At which biaxial strain in the (001) plane does the density of MgAg3 (Cu3Au type) reach 8.63 g/cm³, within 0.01 g/cm³? Calculations with PBEsol in VASP are used to answer this question. Within this study, a crystal can be computed at -2.4, -1.6, -0.8 and 0 % only.

The search begins at −0.8 %, where the result is 8.56 g/cm³.

It is well established that stretching a crystal usually lowers its density. As the current result was too low, the setting −2.4 % was the sensible next choice, and it returned 8.63 g/cm³.

That is close enough to the target of 8.63 g/cm³, so the search stops after two runs.